The question is which pressure brings the band gap of Ga2O3 (Ia-3) to 2.545 eV, within 0.040 eV. Calculations with LDA in SIESTA answer it. The geometries are PBE-relaxed. The available settings are 0, 5, 10 and 20 GPa. No others can be run.

Run one is at 0 GPa. It gives 2.133 eV. The first setting lay at the edge of the range. The resulting value was too low. The search could only continue in one direction. It continued with 10 GPa. The value there is 2.545 eV. The result lies within the tolerance. No further runs are needed.